Setting the uniaxial stress of MgZnO2 (R-3m) by varying the strain along [0001] under uniaxial stress

Which strain along [0001] under uniaxial stress gives MgZnO2 (R-3m) a uniaxial stress of -2.69 GPa, within 0.50 GPa? We address this with PBEsol calculations in the unnamed plane-wave code. Calculations are available only at -2, -1, +1 and +2 %.

We begin with +2 %, which gives 5.53 GPa. The result to date is too high. The next step follows from the fact that more stretching needs more tensile stress. Setting +1 % gives 2.76 GPa. A linear estimate from the last two runs points to about -1.0 %. We run the closest available setting, -1 %. This yields -2.73 GPa. With this result inside the tolerance, the search stops.